### Adjusting biaxial strain in the (001) plane to reach a set elastic constant C33 for Ga2AsP (P-4m2)

Question: at which biaxial strain in the (001) plane does the elastic constant C33 of Ga2AsP (P-4m2) reach 147.2 GPa, within 1.0 GPa? Answered by calculations with PBEsol in Quantum ESPRESSO 7.5. Available settings for the runs: -3, -2, -1 and 0 %. No other values can be run.

At 0 % the first run gives 122.2 GPa. The starting setting was the end of the available range, and its value was too low. The search can move in one direction only. Next: −2 %, giving 138.3 GPa. A straight line through the last two runs reaches the target at about −3.1 %. Nearest available setting −3 %: 147.0 GPa. That meets the target: at −3 %, 147.0 GPa, after three runs.